Aim: find which of 14 crystals that contain titanium has a mean nearest-neighbour distance of 2.625 Å, within 0.020 Å. The mean nearest-neighbour distance is calculated with PBE+D3(BJ) in VASP 6.6.1, one candidate at a time.

The table gives the known mean atomic mass of each candidate.

| candidate | structure | mean atomic mass (u) |
|---|---|---|
| ZrTiSn2Te8 | P2/m | 116 |
| HfTi3S8 | P-3m1 | 48 |
| TiPtTe4 | P2/m | 126 |
| ZrTiPTe2 | C2/m | 85 |
| TiSn3Se3S5 | Pm | 67 |
| Ti4Te2Se5S | Pm | 73 |
| TiTeSe | P-6m2 | 85 |
| HfTiSe2S2 | Cm | 75 |
| Hf3TiTe8 | P2/m | 134 |
| TiMoS4 | Cm | 45 |
| TiS2 | P6_3mc | 37 |
| TiSeS | C2/m | 53 |
| Ti2WMoS8 | Pmm2 | 53 |
| TiPt4Te5Se5 | P3m1 | 124 |

For crystals that contain titanium, earlier results link mean atomic mass and mean nearest-neighbour distance. A higher mean atomic mass mostly comes with a larger mean nearest-neighbour distance. The choice below follows this.

First candidate: Ti2WMoS8. Its mean nearest-neighbour distance comes out at 2.400 Å. Too low. So the next candidate has a higher mean atomic mass. This is ZrTiSn2Te8, at 116 u. Result: 2.848 Å. The result is too high. Next is a crystal with a lower mean atomic mass: Ti4Te2Se5S, with 73 u. It gives 2.554 Å. Below the target. Next candidate: ZrTiPTe2, with a higher mean atomic mass of 85 u. Result: 2.642 Å. This crystal is the one sought. The search ends.